The question is which biaxial strain in the (0001) plane gives MgAl2C2 (P-3m1) a density of 2.927 g/cm³, to within 0.008 g/cm³. I answered it with PBEsol calculations in Quantum ESPRESSO. Runs are only available at -1.2, 0, +1.2 and +2.4 %.

At +2.4 % the result is 2.874 g/cm³. Stretching a crystal usually lowers its density. With the current value too low, that points to 0 %, and the run there gives 2.983 g/cm³. A linear estimate from the last two runs points to about +1.2 %, so I ran the nearest setting, +1.2 %: 2.928 g/cm³. That is within the tolerance, so the search stops here.